Calculations with PET-OMat-S+D3(BJ), run in UPET, are used here to find which of 10 point defects in crystals that contain phosphorus has a change in volume per atom of 5.33 %, within a tolerance of 0.20 %, testing one candidate at a time. The table below gives the distance to the site's neighbours for each candidate, taken from earlier calculations.

```
candidate   crystal structure                                                               defect  mean distance to neighbours (Å)
Ga7As2P5                  R3m                                           Ge-doped, cell of 42 atoms                             2.40
Al4AsP3                    Pm                                                             6.25% Ge                             2.38
MgSiP2                  I-42d                                                               25% In                             2.52
Zn2PHO5                   P-1                                           Al-doped, cell of 36 atoms                             1.88
Al5B2As5P2                R3m                                           Pb-doped, cell of 42 atoms                             2.66
Ga6As5P                  P3m1                                           Si-doped, cell of 36 atoms                             2.35
AlGa5As3P3                 Cm                                           Sn-doped, cell of 36 atoms                             2.55
ZnSnP2                  I-42d                                           Sb-doped, cell of 32 atoms                             2.53
LiCdPO4                    C2  Ag-doped, +1.6% biaxial strain in the (110) plane, cell of 35 atoms                             2.30
Na3AlP2                  Ibam                                                             12.5% Te                             2.82
```

The choice of candidates is guided by what earlier results show for point defects in crystals that contain phosphorus: a larger distance to the site's neighbours usually comes with a larger change in volume per atom. For Ge-doped Ga7As2P5, tried first, the change in volume per atom is 0.81 %. Too low, so we move to a larger distance to the site's neighbours. The choice is Na3AlP2 with 12.5% Te, whose distance to the site's neighbours is 2.82 Å, and its result is 5.31 %. Na3AlP2 with 12.5% Te meets the target with 5.31 %, after two runs.